Exercise: choosing from crystals that contain aluminium by formation energy

Using PBEsol in VASP 6.6.1, we calculated the formation energy of one candidate at a time, looking among 12 crystals that contain aluminium for a value of −0.61 eV/atom within 0.04 eV/atom. Each candidate's volume per atom had been calculated earlier. The values were as follows.

| candidate | structure | volume per atom (Å³) |
|---|---|---|
| MnAl2RePb2 | P-4m2 | 18.970 |
| AlGaBN3 | P3m1 | 9.258 |
| AlGa7Sb2As6 | R3 | 22.069 |
| Al2In5N7 | C2 | 13.852 |
| AlGaAu | P4mm | 17.908 |
| Al3BiO6 | Pm | 14.172 |
| Al2CoRu | I4mm | 12.289 |
| Nb3AlPtW3 | R3 | 16.093 |
| Al3FePt4 | P3m1 | 14.347 |
| ZnAl3 | P6_3/mmc | 15.974 |
| GaAlSb2 | Pmc2_1 | 28.947 |
| AlGaInP3 | Pmm2 | 21.879 |

Earlier data on crystals that contain aluminium showed a larger volume per atom mostly paired with a higher formation energy. The next candidate was chosen with this in mind.

A first run was made for MnAl2RePb2, giving 0.20 eV/atom. Since the last result was too high, a candidate with a smaller volume per atom was taken. For Al2CoRu (12.289 Å³), −0.63 eV/atom was obtained. With the value inside the tolerance around the target of −0.61 eV/atom, this crystal was the answer, found after two runs.